## Selecting from point defects in crystals that contain oxygen by defect formation energy

Among 10 point defects in crystals that contain oxygen, one with a defect formation energy of -1.273 eV within 0.300 eV is sought. PET-MAD-S 1.6 calculations in UPET, one candidate at a time.

The outward shift of the neighbours of the candidates, from earlier calculations:

| candidate | crystal structure | defect | mean outward shift of neighbours (Å) |
|---|---|---|---|
| CuBiTeO | P4/nmm | Te-on-Bi antisite, cell of 32 atoms | -0.113 |
| InCu7O4 | C2/m | Cu vacancy (site 3 of 4), cell of 23 atoms | 0.043 |
| GaCuO2 | P6_3/mmc | Ga vacancy, cell of 31 atoms | 0.146 |
| Ag3O4 | P2_1/c | Ag vacancy (site 2 of 2), cell of 27 atoms | 0.244 |
| AlGaIn2O6 | Cm | Al-on-In antisite (6-fold site), cell of 30 atoms | -0.148 |
| In2CO | P3m1 | In vacancy (next to 3 C and 1 O), cell of 35 atoms | 0.191 |
| NaPd3O4 | Pm-3n | Pd vacancy, cell of 31 atoms | 0.077 |
| LiAgIr2O6 | R3 | Ir vacancy (site 1 of 2), cell of 39 atoms | 0.087 |
| KSrNbPO6 | F-43m | Sr-on-K antisite, cell of 40 atoms | -0.034 |
| ScAlGaInO6 | R3 | Al-on-Sc antisite, cell of 40 atoms | -0.129 |

For point defects in crystals that contain oxygen, earlier results link a larger outward shift of the neighbours mostly to a higher defect formation energy. The choice of candidates follows this.

1. The first candidate, the Cu vacancy in InCu7O4, gives 0.355 eV.
2. Above the target, so a smaller outward shift of the neighbours is tried next. The Sr-on-K antisite in KSrNbPO6, at -0.034 Å, gives -1.267 eV.

Match found after two runs: this crystal meets -1.273 eV within tolerance.